At which share of Co replaced by Ni does the lattice parameter a of CoSi2 (fluorite) reach 5.379 Å, within 0.005 Å? Calculations with PBE in SIESTA answer this. Calculations are available only at the following settings: 0, 25, 50, 75 and 100 %.

The first run, at 50 %, gives 5.403 Å. Since the result is too high and one run cannot tell the direction, a second run follows at 25 %. It gives 5.389 Å.

The last two runs, joined by a straight line, point to about 7 %. The run at 0 %, the nearest setting, gives 5.377 Å. The result is close enough to the target of 5.379 Å, and the search stops here.